**Which pressure gives Sr2HfSnO6 (P4/mmm) the right band gap**

So, for Sr2HfSnO6 (P4/mmm): which pressure brings its band gap to 3.16 eV, to within 0.02 eV? We'll work it out with PBEsol, using Quantum ESPRESSO. Keep in mind that the choices are 0, 2, 4 and 6 GPa. We can't do a run at any other setting.

The first run, at 4 GPa, gives 3.03 eV. That's too low, and from one run we can't tell which way to go, so we try 2 GPa. It gives 2.89 eV.

A straight line through the last two runs hits the target at about 5.9 GPa. The nearest setting we can use is 6 GPa, which gives 3.16 eV. That lands inside the tolerance around the target of 3.16 eV, so we stop.